## Finding the biaxial strain in the (001) plane that gives Al4SbAs2P (Pm) a prescribed mean nearest-neighbour distance

At what biaxial strain in the (001) plane does the mean nearest-neighbour distance of Al4SbAs2P (Pm) come to 2.4283 Å? A result within 0.0020 Å is accepted, and each run is made with PBEsol in VASP. The settings at which a calculation may be performed are restricted to -3, -2, -1 and 0 %.

At 0 %, the calculation yields 2.4479 Å. It is known that stretching a crystal usually moves its atoms apart. With the current value too high, the setting is therefore moved to −2 %, and 2.4287 Å is obtained. This value is accepted, as it lies within the tolerance of the target.